Search over pressure for the lattice parameter c of Si3Ge4Sn2C (R3m)

At which pressure does Si3Ge4Sn2C (R3m) have a lattice parameter c of 49.13 Å, within 0.01 Å? To be answered by GFN1-xTB calculations in tblite 0.8.0. Runs are available only at 0, 2, 4 and 6 GPa.

First run at 0 GPa gives 49.47 Å. Because pressure usually shortens the lattice parameters, a value that is too high calls for a step toward 2 GPa. Run at 2 GPa: 49.32 Å. Estimate by straight line: 4.5 GPa. Next run at 4 GPa: 49.15 Å. Continue further, to 6 GPa: 49.09 Å. The two neighbouring settings 4 GPa and 6 GPa bracket the target of 49.13 Å, yet both results are outside the tolerance, so the search stops here. Nearest result: 49.15 Å, for 4 GPa. Linear estimate of where the target would be reached: 4.7 GPa.